This search covered 11 crystals of space group Pm-3n and sought a density of states near the Fermi level of 1.346 states/eV per atom, within 0.030 states/eV per atom. Each candidate was calculated individually with LDA using ABINIT 10.8.3.

The following table lists the candidates together with their volume per atom, taken from earlier calculations.

\begin{tabular}{lr}
\hline
candidate & volume per atom (Å³) \\
\hline
V3Ge & 12.641 \\
Ti3Ir & 14.783 \\
Ta3Au & 16.828 \\
Nb3Sn & 17.818 \\
Nb3Rh & 16.355 \\
V3Au & 13.524 \\
V3Sn & 14.298 \\
Nb3Os & 16.393 \\
V3Si & 12.216 \\
Ta3Sb & 17.494 \\
Ta3Sn & 17.697 \\
\hline
\end{tabular}

Previous results on crystals of space group Pm-3n showed the volume per atom and the density of states near the Fermi level mostly moving in opposite directions, those with a larger volume per atom having a lower density of states near the Fermi level. This guided the search.

For Ta3Sb, calculated first, the density of states near the Fermi level came out as 0.335 states/eV per atom. This result was too low, so a crystal with a smaller volume per atom was taken next: V3Ge, with 12.641 Å³, gave 1.475 states/eV per atom. A linear estimate from the last two results indicated a volume per atom of about 13.190 Å³. The nearest remaining candidate, V3Au (13.524 Å³), yielded 1.724 states/eV per atom. The calculation for V3Au departed from the rule of thumb and moved the result away from the target, showing that more than the volume per atom mattered. We continued the search. As the result was too high, Ti3Ir followed, with a larger volume per atom of 14.783 Å³. It gave 1.343 states/eV per atom. This crystal was therefore identified as the one sought, and the search ended after four runs.